We search for the pressure at which the volume per atom of Cr3SnO8 (C2/m) reaches 9.64 Å³ within 0.02 Å³, computing each run with PBEsol in VASP 6.6.1. Runs are possible only at 0, 3, 6 and 9 GPa, and the search therefore stays within this set.

At 0 GPa, the first calculation yields 10.01 Å³. So far the value is too high. We know that pressure lowers the volume per atom. The next run therefore uses 3 GPa and returns 9.88 Å³. A straight line through the two latest runs points to about 8.5 GPa. The closest available setting, 9 GPa, returns 9.65 Å³. The value falls within the tolerance. We stop the search.